Locating a desired value of formation energy among crystals that contain barium

To find which of 12 crystals that contain barium reaches a formation energy of −1.5609 eV/atom to within 0.1000 eV/atom, candidates were calculated in turn using r2SCAN as implemented in the unnamed code. Earlier calculations give the mean nearest-neighbour distance for each candidate, as shown below.

\begin{tabular}{lr}
\hline
candidate & mean nearest-neighbour distance (Å) \\
\hline
Ba2YInTe5 (Cmc2\_1) & 3.0278 \\
Ba2NbFeO6 (P4/mmm) & 2.1496 \\
Ba2HfTiO6 (Fm-3m) & 2.1792 \\
BaAl4 (I4/mmm) & 2.8700 \\
Ba2ZnWO6 (Fm-3m) & 2.1381 \\
Ba2HfSe2S2 (I4/mmm) & 2.7594 \\
BaSrZrTiO6 (Pm) & 2.1161 \\
Ba2PbBiO6 (C2/m) & 2.2854 \\
Ba3Zr2TiO9 (P-3m1) & 2.2078 \\
Ba2TaBiO6 (R-3) & 2.1769 \\
Ba4ZrHf2TiO12 (I4/mmm) & 2.2122 \\
BaCuSn3 (I4mm) & 2.8621 \\
\hline
\end{tabular}

Among crystals that contain barium, a larger mean nearest-neighbour distance has in earlier results mostly gone with a higher formation energy, which served as a guide in choosing the next candidate. For Ba2HfSe2S2, the first crystal calculated, the formation energy is −2.2144 eV/atom. Too low a value calls for a larger mean nearest-neighbour distance, so Ba2YInTe5, with 3.0278 Å, follows and gives −1.5803 eV/atom. This crystal is therefore the one that was sought, and the search ended there.